## Target minimum direct gap of BaTi2PbO6 (Pmm2) via control of shear strain between [001] and [010]

The question is at which shear strain between [001] and [010] the minimum direct gap of BaTi2PbO6 (Pmm2) equals 2.13 eV, to within 0.01 eV. It is answered by PBEsol calculations carried out in VASP 6.6.1. Runs are available only at the following settings: 0, +1.5, +3 and +4.5 %.

Starting at +3 %, the result is 2.20 eV. Since the value exceeds the target and a single point gives no slope, a run at 0 % follows. Result: 2.13 eV. This meets the target within the tolerance, which concludes the search.